I want to find which of the 12 crystals of space group P4/nmm that contain palladium reaches a formation energy of -0.36 eV/atom, within 0.03 eV/atom. To answer this I calculate one candidate at a time with PET-OMAD-S in UPET. The candidates and their volumes per atom, taken from earlier calculations, are listed below.

| candidate | volume per atom (Å³) |
|---|---|
| SrPd2As2 | 19.552 |
| Nb2Pd | 16.616 |
| PdMoGe | 15.445 |
| LaPd2Sb2 | 22.274 |
| TiPdGe | 15.429 |
| V2Pd | 13.521 |
| Ti2Pd | 15.787 |
| PdPt | 14.754 |
| AuPd | 15.710 |
| HfPdGe | 17.648 |
| HfPdSiP | 15.506 |
| PdWGe | 15.714 |

Earlier results for crystals of space group P4/nmm that contain palladium show that those with a larger volume per atom mostly have a lower formation energy. This relation guides the choice among the candidates. The first candidate is SrPd2As2, with a formation energy of -0.79 eV/atom. Below the target, so next comes Nb2Pd, whose volume per atom is smaller at 16.616 Å³. It gives -0.23 eV/atom. A straight line through the last two results puts the target at a volume per atom of about 17.298 Å³. Of the remaining candidates, HfPdGe comes nearest (17.648 Å³), and it gives -0.38 eV/atom. That is within tolerance of the target, so this is the crystal the search was for.